Searching among crystals that contain carbon for a chosen effective electron mass

Here, 16 crystals that contain carbon are candidates for an effective electron mass of 0.450 mₑ, with a tolerance of 0.030 mₑ. Their effective electron masses are calculated singly with PBE, run in SIESTA 5.4.2, until one fits. All structures entered the calculations already relaxed, the relaxation having been done with PBEsol. Previous calculations have established the band gap of all the candidates, which are summarised in the table below.

| candidate | structure | band gap (eV) |
|---|---|---|
| Si7SnC8 | P3m1 | 0.758 |
| HfSi3C4 | P-4m2 | 0.612 |
| HfSi4C5 | P3m1 | 1.190 |
| ZrHfC2O8 | I-4m2 | 4.217 |
| VInC2 | P6_3mc | 0.608 |
| SrCO3 | Pnma | 4.445 |
| TaInC2 | P6_3mc | 0.761 |
| NbInC2 | P6_3mc | 0.415 |
| MgAg2C2O6 | R-3 | 1.461 |
| SnCO4 | C2/m | 1.391 |
| LiMgAgC2O6 | R3 | 2.495 |
| TiSi4C5 | P3m1 | 1.075 |
| LiMg2Ag3C4O12 | P1 | 1.858 |
| Al4C3 | R-3m | 1.279 |
| ZrSiC2 | R3m | 0.978 |
| Si5CN8 | I-4 | 2.199 |

Among crystals that contain carbon, previous calculations indicate that a larger band gap usually goes with a larger effective electron mass. This trend informs which candidate to examine next.

The search starts with HfSi4C5, which gives 0.953 mₑ. Too high, then. Moving to a smaller band gap leads to VInC2 (0.608 eV), for which the calculation returns 0.755 mₑ. With the value above the target, NbInC2 is chosen for its smaller band gap of 0.415 eV. Its result is 0.468 mₑ. This is the crystal the search was meant to find, and it took three runs to reach it.